The share of B replaced by Ga at which the lattice parameter a of BP (zinc blende) equals 5.4307 Å, to within 0.0500 Å, is found by calculations in GPAW with r2SCAN+D3(BJ). Runs can be carried out at 0, 25, 75 and 100 % and at no other setting.

The first run, at 25 %, gives 4.7775 Å. This is too low. One run does not show which way to go, so a second run is made at 100 %. It gives 5.4563 Å. The deviation from the target 5.4307 Å is within the tolerance. The search ends here.